The biaxial strain in its plane at which NbS2 (single layer) reaches a given mean nearest-neighbour distance

To find the biaxial strain in its plane at which NbS2 (single layer) has a mean nearest-neighbour distance of 2.4618 Å (within 0.0030 Å), calculations were run with PBEsol using VASP. The settings covered by the runs are 0, +1.5, +3 and +6 %. No other settings can be checked with this data.

The search starts at +6 %, where the result is 2.5132 Å. At this point the value is too high. The search continues on the side given by the fact that stretching a crystal usually moves its atoms apart, which leads to +1.5 % and a result of 2.4727 Å. Drawing a straight line through the last two results puts the target near +0.3 %. The closest setting that can be used is 0 %, and it gives 2.4603 Å. This meets the target of 2.4618 Å within the tolerance. The search took three runs in total.

The runs described above are summarised in the table below, in the order in which they were performed.

\begin{tabular}{lr}
\hline
strain (\%) & mean nearest-neighbour distance (Å) \\
\hline
6 & 2.5132 \\
1.5 & 2.4727 \\
0 & 2.4603 \\
\hline
\end{tabular}